Exercise: at which biaxial strain in the (0001) plane does the density of Zn5Hg2TeS6 (R3m) reach 5.45 g/cm³, within 0.01 g/cm³? Calculations with SevenNet-l3i5 in SevenNet answer this. Runs are possible only at -2, -1, 0, +1 and +2 %.

Start at 0 %: the result is 5.31 g/cm³.

So far the result is too low, and stretching a crystal usually lowers its density. This points to −2 %, which gives 5.45 g/cm³.

Close enough to 5.45 g/cm³, within the tolerance. Done.